Solving for the pressure at which ZrHf3O8 (Cmmm) reaches a target lattice parameter a

The target is a lattice parameter a of 7.108 Å for ZrHf3O8 (Cmmm), within 0.006 Å. The setting to vary is the pressure. Each run uses MACE-MPA-0 in MACE. The available settings are 0, 5, 10 and 15 GPa. No others can be used.

A run at 0 GPa comes first. It returns 7.199 Å.

The value so far is too high. We know that pressure usually shortens the lattice parameters. The next setting is therefore 10 GPa. It gives 7.110 Å.

The result is close enough to 7.108 Å. No further run is needed.